Using shear strain between [100] and [001] to steer Al2CoNi (P4/mmm) toward a chosen mean nearest-neighbour distance

At which shear strain between [100] and [001] does the mean nearest-neighbour distance of Al2CoNi (P4/mmm) reach 2.456 Å, within 0.002 Å? We answer this with SevenNet-l3i5 calculations in SevenNet. Only the settings 0, +1.5, +3 and +4.5 % are available, so the search is limited to these values.

First setting: 0 %. Result: 2.479 Å. The value from the first run, made at the extreme setting, is too high. With only one direction left, we take +1.5 % next. The result is 2.467 Å. Following a straight line through the two latest results, the target should lie near +2.9 %. The run at +3 %, the nearest setting, gives 2.456 Å. The result matches the target within the tolerance, so we stop here.